Screening crystals that contain oxygen by density

We look for a density of 8.33 g/cm³, within 0.20 g/cm³, among 11 crystals that contain oxygen, calculating one candidate at a time with SevenNet-l3i5 in SevenNet. Each candidate's mean atomic mass is already available:

| candidate | structure | mean atomic mass (u) |
|---|---|---|
| Sc4S3O3 | R32 | 32 |
| BaSrHfSnO6 | P4_2/m | 62 |
| SrHgO2 | R-3m | 80 |
| LaLuAl2O6 | P2_1/c | 46 |
| Hf2SnPbO6 | P4/mmm | 78 |
| CaLi2GeO4 | I-42m | 24 |
| Lu3AlO6 | Pm | 65 |
| ZnPbSb4O12 | P-31m | 53 |
| ZrHfPb2O6 | Amm2 | 78 |
| GaBiTeO6 | P312 | 56 |
| BaTa2Bi2O9 | I4/mmm | 76 |

In earlier results for crystals that contain oxygen, the density mostly rises with the mean atomic mass, so a higher mean atomic mass points to a higher density. This guides our choice. First comes BaSrHfSnO6: 7.16 g/cm³. The result is below the target, so we move to a higher mean atomic mass. The crystal BaTa2Bi2O9, at 76 u, gives 8.87 g/cm³. Since the value is too high, the next candidate has a lower mean atomic mass: Lu3AlO6 with 65 u, giving 8.24 g/cm³. That is close enough to the target of 8.33 g/cm³, so this crystal is the answer.